Target: a density of 7.70 g/cm³ for Zr10CrSb5 (I422), within 0.01 g/cm³. Parameter: strain along [110] under uniaxial stress. Method: PET-OMAD-S in UPET. Only the settings -1, 0, +1 and +2 % can be run.

A first calculation at 0 % yields 7.77 g/cm³. The last value is too high. Because stretching a crystal usually lowers its density, the search moves to +2 %. The result there is 7.71 g/cm³. This meets the target of 7.70 g/cm³ within the tolerance, and the search stops here.